For CdTe (zinc blende), the strain along [001] under uniaxial stress was sought at which the volume per atom equalled 35.20 Å³ to within 0.01 Å³. All runs used r2SCAN in the unnamed plane-wave code. Runs were restricted to -1.6, -0.8, 0, +0.8 and +1.6 %.

A first calculation at 0 % returned 35.25 Å³. The last result was too high. The next setting, −0.8 %, was chosen on the side indicated by the fact that stretching a crystal usually gives it more volume. It gave 35.19 Å³. This was within the tolerance, and the search ended after two runs. Interpolated between the runs, exactly 35.20 Å³ would have been reached at about −0.667 %.